**Crystals that contain tellurium screened for a given band gap**

Which of 14 crystals that contain tellurium has a band gap of 0.33 eV, within 0.03 eV? Candidates were calculated one at a time with PBE in GPAW 26.7.0. Values of the formation energy from earlier calculations are given below for all candidates.

```
candidate,structure,formation energy (eV/atom)
MgZn5Cd2Te8,P3m1,-0.50
Ru2TeC,Pmn2_1,0.31
SnPb4TeSeS3,Imm2,-0.46
Cd8Te3Se2S3,Pm,-0.55
CdSn2Te2Se,P2_1/m,-0.32
GaIn3Te2Se2,F222,-0.32
Cd2TeSe,R-3m,-0.36
MnNiTeSe,P3m1,-0.19
Ge2Pb2TeSe3,Cm,-0.34
Al2TeSe,Fmmm,-0.29
Ru2Sb2TeS,P2_1,-0.33
ZnCdTeSe,Ima2,-0.54
BaTiTe2H2,Pmm2,-0.64
In4Te2SeS,Cm,-0.35
```

Among crystals that contain tellurium, earlier results had shown that the band gap was mostly smaller where the formation energy was higher. The candidates were picked with this in mind.

The search began with In4Te2SeS, which gave 0.44 eV.

This was too high, so a crystal with a higher formation energy came next: CdSn2Te2Se, whose formation energy was −0.32 eV/atom. It gave 0.00 eV.

Since the value fell short of the target, Ge2Pb2TeSe3, with its lower formation energy of −0.34 eV/atom, was taken next, giving 0.36 eV.

The crystal sought had been found, after three runs.